### Finding the share of Zr replaced by Ti that gives ZrC (rock salt) the right shear modulus

The question is which share of Zr replaced by Ti gives ZrC (rock salt) a shear modulus of 189.61 GPa, within a tolerance of 1.00 GPa. Each step is a calculation with PBEsol, carried out in VASP. Because runs can only be performed at 0, 25, 50, 75 and 100 %, the question comes down to choosing among these settings.

A first calculation at 0 % yields 170.54 GPa. Since the opening run was already at an extreme setting and fell short, the search could only move in one direction from there. It turned next to 50 %, which yields 175.03 GPa.

Heading the right way but not yet far enough, the search pushes on to 100 %, where the result is 190.31 GPa. That falls inside the tolerance, which brings the search to a close.